### Screening of films that contain germanium for a chosen minimum direct gap

Among 14 films that contain germanium, one with a minimum direct gap of 1.2 eV, within 0.1 eV, was sought by calculating candidates in sequence with the unnamed plane-wave code and PBEsol.

The mean nearest-neighbour distance of each candidate is known from earlier calculations and is listed in the following table.

| candidate | crystal structure | film | mean nearest-neighbour distance (Å) |
|---|---|---|---|
| Al2SiGeO7(010) | Cm | 11.8 Å | 1.71 |
| GeSnTeSe(11-20) | R3m | 6.3 Å | 2.64 |
| Hg5Si2Ge3S5(11-20) | – | 9 Å, Si at the surface | 2.43 |
| Ga2GeTe(110) | I-42d | 4.2 Å | 2.49 |
| SiGeO4(010) | Cmmm | 6.1 Å | 1.78 |
| Ge2PbSe3(001) | – | 9 Å, Ge at the surface | 2.80 |
| GeSnSb2Te5(010) | Cm | 12.2 Å | 2.84 |
| GeSe2(110) | Pa-3 | 9.6 Å | 2.44 |
| MgGeN2(11-20) | P3m1 | 6.4 Å | 1.85 |
| Ge3Pb(11-20) | P3m1 | 4.2 Å | 2.54 |
| GeSn5C4(11-20) | R3m | 3.7 Å | 2.12 |
| Sc2Ge2Te4Se(010) | Cm | 5.8 Å | 2.69 |
| LiGeBO4(100) | I-4 | 9.0 Å | 1.57 |
| GeSnPb3C3(11-20) | P3m1 | 3.9 Å | 2.20 |

In earlier results for films that contain germanium, those with a larger mean nearest-neighbour distance mostly had a smaller minimum direct gap. I relied on this when choosing the next candidate.

A first calculation for GeSe2(110) gave 0.7 eV. The value was too low. GeSnPb3C3(11-20) has a smaller mean nearest-neighbour distance (2.20 Å) and gave 0.7 eV. With the result too low, a smaller mean nearest-neighbour distance was called for, and GeSn5C4(11-20) (2.12 Å) came next, giving 0.8 eV. I estimated the required mean nearest-neighbour distance at about 1.80 Å with a straight line through the last two points. SiGeO4(010), at 1.78 Å, was the closest match left and gave 2.5 eV. To bring the value down, I chose MgGeN2(11-20), whose mean nearest-neighbour distance is larger at 1.85 Å. Its result was 1.1 eV. That places the crystal within the tolerance, and the search among the candidates ended there.